**Finding the strain along [100] under uniaxial stress that gives Ba3In2O6 (I4/mmm) a chosen volume per atom**

My aim was to find the strain along [100] under uniaxial stress for which the volume per atom of Ba3In2O6 (I4/mmm) comes to 17.202 Å³ with an accuracy of 0.005 Å³. I did this with PET-OMAD-S in UPET. I could only run the calculations at -1.5, -0.75, 0, +0.75 and +1.5 %.

For a starting point I chose 0 %. This gave 17.173 Å³. Because stretching a crystal usually gives it more volume, and my value was too low, I tried +1.5 % next and obtained 17.233 Å³. The straight line through the two most recent points meets the target at about +0.73 %, so I chose +0.75 % as the nearest possible setting. This gave 17.200 Å³. Because this result is within the tolerance of the target, I did not need any further runs.